We want the pressure that brings the mean nearest-neighbour distance of LiNbNCl (P-6m2) to 2.237 Å, to within 0.003 Å. Calculations with PBEsol in VASP 6.6.1 are used to find it. The available settings are 0, 3, 6, 9 and 12 GPa. Calculations at any other setting cannot be requested.

We start at 0 GPa and obtain 2.297 Å. So far the result is too high, and pressure usually brings the atoms closer together. The search therefore moves to 3 GPa, on the side that corrects this, and obtains 2.287 Å.

The last step went the right way but not far enough, so the next run is at 6 GPa, further on. It gives 2.275 Å. A linear estimate based on the last two runs points to about 15.5 GPa. At 12 GPa, the closest setting available, we obtain 2.236 Å. The result is within the tolerance, which ends the search.